The task is to find the biaxial strain in the (100) plane at which ZrWSn2Se4S4 (C2/m) has a density of 5.267 g/cm³. A deviation of 0.007 g/cm³ is allowed. Each run is a calculation with r2SCAN, done in VASP. Calculations are available only at -0.75, 0, +0.75 and +1.5 %.

At +1.5 %, the first calculation gives 5.135 g/cm³. The value so far is too low. We know that stretching a crystal usually lowers its density. So the next setting is 0 %, on the side this points to. It gives 5.222 g/cm³.

By a linear estimate, the target is reached at about −0.78 %. We take −0.75 %, the nearest setting. The run gives 5.267 g/cm³. This value is close enough to the target of 5.267 g/cm³. The search stops here.